### Setting the lattice parameter a of Al3In3As2P4 (Cm) by adjusting the share of P replaced by Sb

The task is to find the share of P replaced by Sb at which Al3In3As2P4 (Cm) has a lattice parameter a of 15.753 Å, to within 0.090 Å. The lattice parameter a is calculated with PBE in CP2K 2026.2. Calculations can only be carried out at the following settings: 0, 25, 50, 75 and 100 %.

The first run, at 50 %, gives 15.961 Å. This is too high, and a single run does not show which way to go, so a second run is made at 0 %. It gives 15.232 Å. From a straight line through the two latest points, the target should be near 36 %. At 25 %, the nearest possible setting, we get 15.516 Å. No setting meets the target. The target of 15.753 Å falls between the results for 25 % and 50 %, two neighbouring settings, yet both miss it by more than the tolerance. The nearest result comes from 50 %, at 15.961 Å, and a straight line between the two gives roughly 38 %.

To close, the runs are gathered in one table, kept in the order in which they were made.

| share replaced (%) | a (Å) |
|---|---|
| 50 | 15.961 |
| 0 | 15.232 |
| 25 | 15.516 |